The task is to find which of 13 films with (110) faces has a surface energy of 0.706 J/m², within 0.060 J/m². The surface energy is calculated for one candidate at a time with PET-OMat-S+D3(BJ) in UPET. Earlier calculations provide the mean nearest-neighbour distance for every candidate, as given in the following table.

```
candidate,crystal structure,film,mean nearest-neighbour distance (Å)
Sc4InN5(110),I4/mmm,6.8 Å,2.2032
ZnS(110),zinc blende,5.7 Å,2.2844
RbBr(110),CsCl type,17.3 Å,3.5495
AgGaS2(110),I-42d,8.2 Å,2.3065
YSc3InN5(110),I4mm,9.2 Å,2.2166
CuInS2(110),I-42d,5.8 Å,2.2897
LuPO4(110),I4_1/amd,7.2 Å,1.6642
LiPN2(110),I-42d,9.7 Å,1.7099
ZnSiAs2(110),I-42d,7.9 Å,2.3645
HgS(110),zinc blende,18.7 Å,2.5274
ZrO2(110),I4_1/amd,7.1 Å,2.0054
ZrHfO4(110),I4_1/a,3.6 Å,1.9944
CuCl(110),zinc blende,11.2 Å,2.2456
```

The choice is guided by a trend seen in earlier results for films with (110) faces: where the mean nearest-neighbour distance is larger, the surface energy is mostly lower.

For AgGaS2(110), the first candidate, the calculation gave 0.584 J/m². As the value is too low, the search moved to a smaller mean nearest-neighbour distance, choosing YSc3InN5(110) (2.2166 Å). The calculation gave 1.368 J/m². The result exceeds the target. The next candidate is therefore CuInS2(110), whose mean nearest-neighbour distance is larger at 2.2897 Å. Its result was 0.668 J/m². This identifies the crystal in question, and no further candidates were examined.